Which of these 13 crystals that contain tantalum has a density of 10.03 g/cm³, within 0.30 g/cm³? We find out by calculating density for one candidate after another with r2SCAN in the unnamed plane-wave code.

The table below gives the mean atomic mass for all candidates, known in advance.

| candidate | structure | mean atomic mass (u) |
|---|---|---|
| Ta2WN3 | Amm2 | 98.0 |
| TaSe2 | Pa-3 | 113.0 |
| Ta2NbVC4 | P4/mmm | 69.2 |
| YScTa2O8 | P2 | 52.0 |
| Ba2TaFeO6 | Fm-3m | 60.7 |
| NaCa2Ta3O10 | P4/mmm | 50.4 |
| TaWMo2N4 | Pmm2 | 76.6 |
| Ta2AlRuPb4O12 | I4/mmm | 75.5 |
| TiTa3C4 | I4/mmm | 79.8 |
| Ta5WN6 | Cm | 97.7 |
| TaNbSi2C4 | P3m1 | 47.3 |
| TaNb2CN2 | P-6m2 | 67.8 |
| ZrTaMo2Si4 | Pmm2 | 72.1 |

So to pick the next candidate, we lean on what earlier results show for crystals that contain tantalum: those with a higher mean atomic mass mostly have a higher density.

1. Starting with Ba2TaFeO6, the result is 7.55 g/cm³.
2. This is too low. A crystal with a higher mean atomic mass is next. This is TaWMo2N4, with a mean atomic mass of 76.6 u. It gives 12.37 g/cm³.
3. A linear estimate from the last two runs points to a mean atomic mass of around 68.9 u. So next is Ta2NbVC4, at 69.2 u, and the result is 10.73 g/cm³.
4. From a straight line through the last two results, the target sits at about 66.0 u in mean atomic mass. Nearest of the remaining candidates is TaNb2CN2 (67.8 u), which gives 10.20 g/cm³.

That's within the tolerance of the target, so we have found our crystal.